Sought: which of 14 crystals of space group P4/mmm that contain oxygen has a mean nearest-neighbour distance of 2.39 Å, within 0.01 Å. The mean nearest-neighbour distance is calculated with PBE in Quantum ESPRESSO 7.5, one candidate at a time.

The mean atomic mass of each candidate is already known and is listed below.

| candidate | mean atomic mass (u) |
|---|---|
| SnPbSeO2 | 87.38 |
| BaSrZr2O6 | 50.34 |
| BaTi3O6 | 37.69 |
| Sr3Ti2PbO9 | 47.32 |
| BaSrTi2O6 | 41.67 |
| KScNb2O6 | 36.59 |
| BaCaHf2O6 | 63.04 |
| CaSc2HfO6 | 40.45 |
| Sr2MnCoO6 | 38.51 |
| BaFe2PbO6 | 55.22 |
| Rb2Zr2O5 | 48.15 |
| Sr2SeO | 67.55 |
| Rb2Hf2O5 | 67.55 |
| BaSrHf2O6 | 67.79 |

Among crystals of space group P4/mmm that contain oxygen, a higher mean atomic mass has mostly gone with a larger mean nearest-neighbour distance in earlier results. The choice is guided by this.

First candidate: BaSrHf2O6. Result: 2.26 Å. Below target, so the next candidate has a higher mean atomic mass: SnPbSeO2 at 87.38 u, giving 2.39 Å. This crystal matches the target, so the search is stopped. Total: two runs.